At which biaxial strain in the (001) plane does the volume per atom of ZnCu2GeTe4 (I-4) reach 28.42 Å³, within 0.03 Å³? Calculations with MACE-MPA-0 in MACE 0.3.16 are used to answer this question. Calculations are available only at the following settings: -1.6, -0.8, 0, +0.8 and +1.6 %.

An initial run is made at 0 %, and it gives 28.36 Å³.

It is well established that stretching a crystal usually gives it more volume. As the current result was too low, the setting +0.8 % was the sensible next choice, and it returned 28.52 Å³.

The target of 28.42 Å³ lies between the results for 0 % and +0.8 %, two settings that sit next to each other, and both fall outside the tolerance. The better of them is 0 %, with 28.36 Å³. Were a setting between them available, linear interpolation indicates it would lie near +0.30 %.